## A crystal with a specified maximum zone-centre phonon frequency without LO shift from among crystals that contain hydrogen

Among 10 crystals that contain hydrogen, we searched for one with a maximum zone-centre phonon frequency without LO shift of 1834.08 cm⁻¹, within 30.00 cm⁻¹, calculating one candidate at a time with VASP at the r2SCAN level. Table entries below give the mean nearest-neighbour distance of each candidate as known from earlier calculations.

| candidate | structure | mean nearest-neighbour distance (Å) |
|---|---|---|
| TiH | P4_2/mmc | 1.86 |
| ErH2 | fluorite | 2.23 |
| AlH2F | P4/mmm | 1.71 |
| CaGaSiH | P3m1 | 2.07 |
| La2H2C | I-4m2 | 2.41 |
| InH2F | P4/mmm | 1.94 |
| CsH | rock salt | 3.19 |
| In2H2C | I-4m2 | 2.04 |
| Y2H2C | I-4m2 | 2.21 |
| ZrH2 | fluorite | 2.08 |

Since earlier results for crystals that contain hydrogen show that a larger mean nearest-neighbour distance mostly goes with a lower maximum zone-centre phonon frequency without LO shift, the candidates are chosen with this in mind.

1. The first candidate is ErH2, with a calculated maximum zone-centre phonon frequency without LO shift of 1157.03 cm⁻¹.
2. Being too low, this led us to a candidate with a smaller mean nearest-neighbour distance, namely AlH2F (1.71 Å), for which the calculation gives 2020.91 cm⁻¹.
3. On a linear estimate from the two most recent results, the target corresponds to a mean nearest-neighbour distance near 1.82 Å. The closest remaining candidate is TiH, at 1.86 Å. Its result is 1437.03 cm⁻¹.

The search therefore concludes without finding a suitable crystal. According to the guiding rule and the values obtained so far, the mean nearest-neighbour distance of the wanted crystal should lie between 1.71 Å and 1.86 Å, but every untried candidate lies outside this window. The nearest value, 2020.91 cm⁻¹, was found for AlH2F.